To find the share of Os replaced by Ru that gives OsSi (CsCl type) a volume per atom of 12.561 Å³ (within 0.020 Å³), I ran UPET with PET-OMAD-S at several settings. Keep in mind that the settings are limited to 0, 25, 50, 75 and 100 %.

At 0 %, the result was 12.632 Å³. The value from the first run was too high, and that run already used an extreme setting. So the search can only go one way. 50 % comes next and gives 12.485 Å³. A straight line through the last two runs reaches the target at about 24 %. The nearest available setting is 25 %. It gave 12.563 Å³. This lies within the tolerance of the target. The search took three runs.